A density of 9.1 g/cm³, within 0.4 g/cm³, is the target. The 14 candidates are crystals of space group Pmm2 that contain ruthenium, and each is calculated individually with PBE in the unnamed code. The candidates and their known mean atomic masses are listed below.

```
candidate     mean atomic mass (u)
Co5Ru3Si2Ge2                 66.61
Pt3Ru5                      136.32
RhRu5                       101.38
IrRu11                      108.67
CoPtIrRuSi8                  64.33
TiRuPb2O6                    65.93
Co2NiRuSi8                   41.86
PtRu11                      108.90
RhRu11                      101.22
CuAuPtRu                    139.17
Co2PdRuSi8                   45.84
Co2PtRuSi8                   53.22
TiCo2RuSi8                   40.96
Co11Ru                       62.44
```

Earlier results for crystals of space group Pmm2 that contain ruthenium point to a relation between mean atomic mass and density. A higher mean atomic mass mostly comes with a higher density. The search is guided by this relation.

Beginning with CuAuPtRu, the calculated density is 15.4 g/cm³. The result is above the target. The next candidate, Co5Ru3Si2Ge2, has a lower mean atomic mass of 66.61 u and gives 9.0 g/cm³. This value is within the tolerance. The search thus ends after two runs with this crystal.